# The elastic constant C44 across crystals that contain nitrogen and the search for a desired value

The question is which of 15 crystals that contain nitrogen has an elastic constant C44 of 104.37 GPa, to within 4.00 GPa. The elastic constant C44 is calculated for one candidate at a time with SIESTA 5.4.2 at the PW91 level.

Earlier calculations give the volume per atom of each candidate, as listed in the table below.

| candidate | structure | volume per atom (Å³) |
|---|---|---|
| TiWCN | R3m | 10.251 |
| YSc2N3 | I4/mmm | 12.717 |
| MgHg2N2 | P-3m1 | 14.498 |
| Y2InN3 | P-3m1 | 14.251 |
| ZnGeN2 | R3m | 12.095 |
| YGaN2 | P-4m2 | 15.124 |
| MgZn2N2 | P-3m1 | 11.231 |
| GaAlN2 | P3m1 | 11.288 |
| ZrN | rock salt | 12.217 |
| MgSnN2 | P3m1 | 14.840 |
| Al3As2N | I-4m2 | 18.466 |
| WN | WC type | 10.427 |
| Ca3GeN | Pm-3m | 22.359 |
| Sc2InN3 | P-3m1 | 12.064 |
| ScInN2 | R-3m | 12.376 |

The choice is guided by earlier results for crystals that contain nitrogen, in which the elastic constant C44 is mostly lower where the volume per atom is larger.

Starting with Ca3GeN, one obtains an elastic constant C44 of 43.55 GPa.

This is too low, so a crystal with a smaller volume per atom is taken next: Al3As2N, whose volume per atom is 18.466 Å³. It gives 55.53 GPa.

To raise the result, a candidate with a smaller volume per atom is needed, and Y2InN3 (14.251 Å³) is calculated next, giving 70.34 GPa.

The value lies below the target, and GaAlN2, whose volume per atom of 11.288 Å³ is smaller, is tried next. The result is 95.50 GPa.

Being too low, the result points towards a smaller volume per atom. The choice falls on WN (10.427 Å³), which gives 106.18 GPa.

This crystal therefore meets the requirement, and the search is complete.